This page records a search for the pressure that brings the mean nearest-neighbour distance of Ta2O5 (C2/c) to 1.8906 Å (tolerance 0.0006 Å), using PET-OMAD-S in UPET. The only settings available for runs are 0, 3, 6 and 9 GPa.

Starting at 0 GPa, I get 1.9018 Å. The result so far is too high. Since pressure usually brings the atoms closer together, I moved to 3 GPa, which gives 1.8986 Å. The linear estimate from the last two points is about 10.5 GPa. I ran the closest available setting, 9 GPa, and got 1.8903 Å. This lies within the tolerance, which ends the search after three runs.